We calculate the strain normal to the plane of LaCo5 (P6/mmm) with SevenNet-l3i5 in SevenNet at several values of the biaxial strain in the (0001) plane, and stop when it reaches 1.408 % within 0.200 %. We restrict the search to -2, -1, +1 and +2 %, since the setup allows runs at these settings only.

We start at -1 % and get 0.886 %. The result so far is too low. Since a crystal that is stretched in a plane usually gets thinner across it, the search moves to -2 %, which gives 1.772 %. Neither -2 % nor -1 % reaches the tolerance, although 1.408 % lies between their results. The search therefore stops with -2 % as the nearest setting, giving 1.772 %, and estimates by a straight line that the target falls at about -1.6 %.